At which biaxial strain in the (001) plane does the volume per atom of HfTi3Si4 (Pmmm) reach 14.8 Å³, within 0.1 Å³? We answer this with PBEsol calculations in VASP 6.6.1. Only a fixed set of settings can be used. These are 0, +1.5, +3 and +4.5 %.

The first run, at +4.5 %, gives 15.6 Å³.

With the value too high, and knowing that stretching a crystal usually gives it more volume, we choose +1.5 %. This run gives 15.1 Å³.

We draw a straight line through the last two results. It meets the target near -0.3 %. We run at 0 %, the closest setting, and get 14.8 Å³.

That is within the tolerance, so the search stops here.